At which pressure does the volume per atom of Ti3VSi2Ge2 (Pmmm) attain 14.064 Å³, within a tolerance of 0.070 Å³? This question is addressed by PBE calculations in CP2K. Calculations could be carried out only at 0, 4, 8 and 12 GPa.

The first run, at 0 GPa, gives 15.122 Å³. The value obtained so far is too high. Since pressure lowers the volume per atom, the next run used 8 GPa, which gave 14.252 Å³. Moving further in the same direction, a run at 12 GPa is performed, giving 13.907 Å³. No available setting meets the target of 14.064 Å³ within the tolerance. The adjacent settings 8 GPa and 12 GPa bracket it, and the nearer result is that of 12 GPa, namely 13.907 Å³. A straight line between the two results would reach the target near 10.2 GPa.